Which thickness of a film with (110) faces gives ZnS (zinc blende) an electron affinity of 3.579 eV, within 0.030 eV? We find out by calculation with PBEsol in Quantum ESPRESSO. Runs are available only at 3.8, 7.6, 11.4 and 15.1 Å.

The search starts at 11.4 Å, which gives 3.695 eV.

Too high so far. We cannot yet tell which way to move. The second run, at 7.6 Å, yields 3.595 eV.

The result is close enough to 3.579 eV. The search is complete after two runs.